Mg2ZrTiS6 (R3): band gap against strain along [11-20] under uniaxial stress

At which strain along [11-20] under uniaxial stress does Mg2ZrTiS6 (R3) have a band gap of 2.085 eV, within 0.007 eV? To be answered by GLLB-SC calculations in GPAW. Geometry from a prior relaxation with PBE. Runs are available only at -3, -2, -1 and 0 %.

Start at -3 %. Result: 1.911 eV. Result of the first run is below the target. That run already sat at the limit of the range, so the search can only move one way. -2 % gives 2.001 eV. Estimate by straight line: -1.1 %. Next run at -1 %: 2.088 eV. This is within the tolerance around the target of 2.085 eV, so the search ends here after three runs.